Searching crystals of two elements for a chosen Fermi velocity

The question is which of 11 crystals of two elements reaches a Fermi velocity of 3.365 ×10⁵ m/s, to within 0.300 ×10⁵ m/s. Each candidate is calculated separately with PBE+D3, using CP2K.

The table below lists the volume per atom for each candidate. These values come from earlier calculations.

| candidate | volume per atom (Å³) |
|---|---|
| LaAg (CsCl type) | 27.702 |
| CaGa2 (P6/mmm) | 22.216 |
| CaN2 (I4/mmm) | 12.812 |
| Al2Au (antifluorite) | 17.807 |
| InAu (CsCl type) | 20.744 |
| LaHg (CsCl type) | 29.028 |
| LuTe (rock salt) | 27.172 |
| CdSe (rock salt) | 23.024 |
| CaCd (CsCl type) | 27.497 |
| SrPb (Cmcm) | 36.803 |
| LuS (zinc blende) | 26.012 |

To decide which candidate to try, we use what is known about crystals of two elements. Earlier results show that those with a larger volume per atom mostly have a lower Fermi velocity. The first calculation is for Al2Au and gives 10.907 ×10⁵ m/s. This is too high, so the next candidate should have a larger volume per atom. We take LaHg, whose volume per atom is 29.028 Å³. It gives 3.514 ×10⁵ m/s. This result is within the tolerance, so this is the crystal being sought.